# Screening crystals of three elements by mean nearest-neighbour distance

The aim is to identify, among 15 crystals of three elements, a crystal with a mean nearest-neighbour distance of 2.680 Å within 0.030 Å, calculating the mean nearest-neighbour distance of one candidate after another with PBEsol in the unnamed plane-wave code. The following table lists the candidates with the mean atomic mass of each, taken as known.

| candidate | structure | mean atomic mass (u) |
|---|---|---|
| Hf3VO8 | C2/m | 60 |
| TiNb3N4 | Pmm2 | 48 |
| In2TeS | Fmmm | 97 |
| Zn3AgPt4 | I4/mmm | 136 |
| TiNb2Si6 | C222 | 45 |
| Mn3CdGe2 | P6/mmm | 70 |
| SrRhAs | P6_3/mmc | 88 |
| CdHgO2 | P3m1 | 86 |
| YGaN2 | P4/mmm | 47 |
| Ti4VC5 | R-3m | 30 |
| Al4NiRu3 | Im-3m | 59 |
| MnCoNi6 | Amm2 | 58 |
| Al6Cu5Ir | Pmmm | 56 |
| LuSc2F9 | Cmmm | 36 |
| W3Mo2N5 | P-6m2 | 81 |

For crystals of three elements, earlier calculations indicate that where the mean atomic mass is higher, the mean nearest-neighbour distance is mostly larger as well. This trend steers the search.

First to be calculated is MnCoNi6, which comes out at 2.436 Å. Since the result lies below the target, the next candidate should have a higher mean atomic mass. The crystal W3Mo2N5, with 81 u, gives 2.159 Å. Contrary to the rule of thumb, W3Mo2N5 took the result further from the target, which shows that the mean atomic mass does not decide the matter alone. The search goes on. To bring the result up, a crystal with a higher mean atomic mass is needed, and Zn3AgPt4, with a mean atomic mass of 136 u, gives 2.696 Å. This meets the target of 2.680 Å within the tolerance, so this crystal is the match, after three runs.